**Dependence of the volume per atom of TiO2 (Fd-3m) on biaxial strain in the (001) plane**

We determine the biaxial strain in the (001) plane at which the volume per atom of TiO2 (Fd-3m) reaches 24.06 Å³, within 0.03 Å³, using PBEsol calculations in VASP. Calculations are available only at -2.4, -1.2, 0, +1.2 and +2.4 %.

The first run, at 0 %, gives 24.20 Å³. The value so far is too high. Since stretching a crystal usually gives it more volume, the next run used -2.4 %, which gave 23.91 Å³.

A straight line through the two most recent points meets the target near -1.2 %. The run at -1.2 %, the nearest possible setting, yields 24.07 Å³. With this, the search for 24.06 Å³ is complete after three runs.